### Finding the right biaxial strain in the (001) plane for a chosen minimum direct gap in SiGeO4 (P-42_1m)

At which biaxial strain in the (001) plane does the minimum direct gap of SiGeO4 (P-42_1m) reach 4.691 eV, to within 0.020 eV? Calculations with HSE06@PBE in GPAW can answer that. The atoms sit where a prior relaxation with PBEsol placed them. The search is confined to -1.2, 0, +1.2 and +2.4 %, as these are the only settings at which runs can be made.

Starting at 0 %, the calculation gives 4.958 eV. With the value too high and no direction yet known, the next calculation goes to -1.2 %. It returns 5.124 eV. The last two points, joined by a straight line, suggest about +1.9 %. Taking the nearest setting, +2.4 %, the result is 4.692 eV. That meets the target within the tolerance, so no further runs are needed.